Question: at which share of Cu replaced by Pt does the lattice parameter c of CaCu5 (P6/mmm) reach 4.357 Å, within 0.010 Å? Calculations with r2SCAN in VASP are used to answer it. Runs are available only at 0, 20, 60, 80 and 100 %.

The first run, at 100 %, gives 4.388 Å. Run one was made at the end of the range and returned too high a value. That leaves settings on one side only. 80 % comes next and gives 4.352 Å. That is within tolerance of the target, so the search stops here. Between the runs, interpolation puts exactly 4.357 Å at about 82.8 %.